Which of these 14 crystals that contain tellurium reaches a minimum direct gap of 1.38 eV, within 0.04 eV? Candidates are calculated singly with HSE06 in VASP. Structures: relaxed with r2SCAN+rVV10 before the calculations reported here.

The candidates, with their known mean atomic mass:

| candidate | structure | mean atomic mass (u) |
|---|---|---|
| Ge3Te2Se | P3m1 | 92.0 |
| Ge2BiSbTe5 | R3m | 123.8 |
| InGeTe3 | P-31m | 114.0 |
| Sn4TeS7 | R3m | 68.9 |
| Te2C | Cmce | 89.1 |
| GeAs4Te6S | P-3m1 | 97.5 |
| Bi2Te2S | R-3m | 141.0 |
| Te2C | Pbcn | 89.1 |
| SnPbTeSe | Pm | 133.1 |
| Pb4As2Te2S5 | R-3m | 107.2 |
| Sn3TeSe5 | R3 | 97.6 |
| Sc2Te2Se | R-3m | 84.8 |
| PbSb2Te4 | R-3m | 137.3 |
| Mo2TeSe3 | P3m1 | 92.7 |

For crystals that contain tellurium, earlier results show that those with a higher mean atomic mass mostly have a smaller minimum direct gap, so the choice follows mean atomic mass.

The search begins with Sn3TeSe5, giving 1.15 eV.

Too low, so the next pick has a lower mean atomic mass: Sc2Te2Se, 84.8 u, giving 1.79 eV.

The last two results, on a straight line, meet the target at a mean atomic mass of about 93.0 u. Nearest among those left: Mo2TeSe3, 92.7 u, giving 1.34 eV.

Its value matches 1.38 eV within the tolerance, so this is the crystal looked for.